This section determines, by CHGNet 0.3.0 calculations in the chgnet package, the thickness of a film with (001) faces that brings the surface energy of Si (I4_1/amd) to 0.386 J/m² within 0.010 J/m². Only the settings 4.6, 6.6, 8.6 and 10.6 Å can be computed.

A first calculation at 10.6 Å returns 0.262 J/m².

With 8.6 Å, the next run gives 0.385 J/m². This setting was chosen because the first run, made at the outermost available setting, gave a value below the target, which leaves settings on one side only.

The result lies within the tolerance, so the search ends here.